Question: which of 15 crystals that contain aluminium reaches an elastic constant C11 of 136.1 GPa, within 6.0 GPa? I compute candidates one by one using rev-vdW-DF2 in CP2K.

I start from the mean nearest-neighbour distances of the candidates, which earlier calculations provide:

| candidate | mean nearest-neighbour distance (Å) |
|---|---|
| Al3Rh (Cu3Au type) | 2.7371 |
| Al5As3P2 (R3m) | 2.4231 |
| Al3AsP2 (I-4m2) | 2.4010 |
| BaAl2Te4 (I422) | 2.7902 |
| AlAs (wurtzite) | 2.4772 |
| AlSb (zinc blende) | 2.6971 |
| MgAl (R-3m) | 3.0022 |
| Al2Cu (antifluorite) | 2.5048 |
| YAl2InN4 (P-42m) | 2.0095 |
| SrAl2Te4 (I422) | 2.7732 |
| CaAl2 (cubic Laves) | 2.9926 |
| Al2SeS (P-6m2) | 2.4000 |
| TiAlC2 (P4/mmm) | 2.1504 |
| AlInTe2 (P-6m2) | 2.7445 |
| Li2AlAg (F-43m) | 2.7280 |

Guide for the choice: in earlier results for crystals that contain aluminium, crystals with a larger mean nearest-neighbour distance have mostly had a lower elastic constant C11.

The search begins with YAl2InN4, with an elastic constant C11 of 188.4 GPa.

Too high. I pick TiAlC2, with a larger mean nearest-neighbour distance of 2.1504 Å, and get 380.8 GPa.

Contrary to the rule of thumb, the result for TiAlC2 drifted away from the target. The mean nearest-neighbour distance is not the only factor. Since the value is too high, a larger mean nearest-neighbour distance is needed. MgAl has 3.0022 Å and gives 70.6 GPa.

A linear estimate places the target at about 2.8223 Å in mean nearest-neighbour distance. Among the remaining crystals, BaAl2Te4 (2.7902 Å) is nearest. Its result is 39.2 GPa.

The run for BaAl2Te4 goes against the tendency. Other factors besides the mean nearest-neighbour distance matter. Since the value falls short, I move to a smaller mean nearest-neighbour distance and choose AlAs (2.4772 Å). The result is 125.0 GPa.

From a straight line through the two latest results, the target lies near a mean nearest-neighbour distance of 2.4367 Å. Al5As3P2, with 2.4231 Å, is closest and gives 139.2 GPa.

This is the crystal I was looking for, so the search ends here.